Question: at which biaxial strain in the (0001) plane does ZnGeO3 (R3c) reach an effective hole mass of 2.177 mₑ, to within 0.080 mₑ? The answer comes from PBEsol calculations run in VASP 6.6.1. The available runs cover -2, -1, 0, +1 and +2 %, and nothing in between or beyond.

The search begins at 0 %, with a result of 2.445 mₑ. The target is lower than that, but one point isn't enough to know which way to go. A run at +2 % gives 3.479 mₑ. The direction was wrong. Going the other way, the next run at -1 % gives 2.187 mₑ. It is within the tolerance, so the search is done after three runs.